The task: find the biaxial strain in the (100) plane at which the strain normal to the plane of ZrCu (Cm) comes to 2.7 %, within 0.3 %. The runs use PET-OMAD-S in UPET. The choice of settings is fixed. Calculations can be done at -2, -1, +1 and +2 %, and at no other values.

Run one is at -1 %. It yields 1.3 %.

Here the result is too low. It is known that a crystal that is stretched in a plane usually gets thinner across it. Following this, we try -2 %. It yields 2.7 %.

This is within the tolerance. The search ends.